### Adjusting the biaxial strain in the (0001) plane to reach a target effective hole mass in Al3Ga5Se8 (P3m1)

At which biaxial strain in the (0001) plane does the effective hole mass of Al3Ga5Se8 (P3m1) reach 0.431 mₑ, within 0.004 mₑ? To answer this I ran calculations with r2SCAN+D3(BJ) in GPAW. Please keep in mind that the runs are restricted to -2, -1, 0, +1 and +2 %.

The starting point was -2 %, where the result was 0.448 mₑ. With the extreme setting of the first run giving too high a result, every remaining candidate lay on a single side of it. Of these, -1 % was tried next, and the calculation returned 0.430 mₑ. As this is within the tolerance, no further runs were needed. The search took two runs in total.